The question is which of 9 crystals that contain tin has a minimum direct gap of 0.75 eV, within 0.03 eV. The minimum direct gap is calculated with rVV10 in VASP, one candidate at a time. For each candidate, the volume per atom is known from earlier work. The table lists them.

```
candidate                  volume per atom (Å³)
In2CdSnO4 (P4mm)                          18.18
GeSnTeSe (R3m)                            29.36
SnBiSbS4 (R3m)                            25.91
MgSnO2 (P4mm)                             18.00
Sn3Se2S4 (P-3m1)                          24.71
BaSnO3 (cubic perovskite)                 14.76
CdSnO2 (P4mm)                             17.97
SnS2 (R-3m)                               23.59
Pt3SnSe4S4 (P2/m)                         21.72
```

Earlier results for crystals that contain tin show that those with a larger volume per atom mostly have a smaller minimum direct gap. That is a useful guide when choosing the next candidate.

1. The first candidate is Pt3SnSe4S4, and its minimum direct gap comes out at 0.57 eV.
2. The result is below the target, so I moved to a crystal with a smaller volume per atom, namely In2CdSnO4 (18.18 Å³). That gives 0.34 eV.
3. With In2CdSnO4 the value went the wrong way, which shows that the volume per atom is not the only factor. To bring the value up, the next candidate needs a smaller volume per atom. That is BaSnO3, with 14.76 Å³, which gives 0.77 eV.

So this crystal is the one, found after three runs.